Here we search among 11 crystals of space group P-4m2 that contain nitrogen for a crystal with a longitudinal speed of sound of 6.9 km/s, give or take 0.2 km/s. Each candidate is calculated separately with MACE-MPA-0 in MACE. For each candidate the mean atomic mass is known in advance, as the following table shows.

| candidate | mean atomic mass (u) |
|---|---|
| Y2AlInN4 | 47 |
| Cr3Fe3Ni2N2 | 47 |
| VAlN2 | 26 |
| GaInN2 | 53 |
| In2PN | 69 |
| Ga2PN | 46 |
| Pt2NCl | 110 |
| Sc2AlInN4 | 36 |
| Al2PN | 25 |
| AlInB2N4 | 27 |
| Mn2NCl | 40 |

To choose among the candidates, we rely on earlier results for crystals of space group P-4m2 that contain nitrogen. In those, a higher mean atomic mass has mostly been accompanied by a lower longitudinal speed of sound. Our first choice is AlInB2N4. Its longitudinal speed of sound turns out to be 8.6 km/s. This is too high, so we next try a crystal with a higher mean atomic mass: Y2AlInN4, whose mean atomic mass is 47 u. It gives 6.2 km/s. A linear estimate from the last two results gives a mean atomic mass of about 41 u. The closest remaining candidate is Mn2NCl, at 40 u. The result is 4.7 km/s. With Mn2NCl, the value went the wrong way, so the mean atomic mass cannot be the only thing that counts. The search goes on. To bring the value up toward the target, we pick a crystal with a lower mean atomic mass, namely Sc2AlInN4 with 36 u. It yields 6.8 km/s. That is close enough to 6.9 km/s, which makes this crystal the one we wanted. We needed four runs to find it.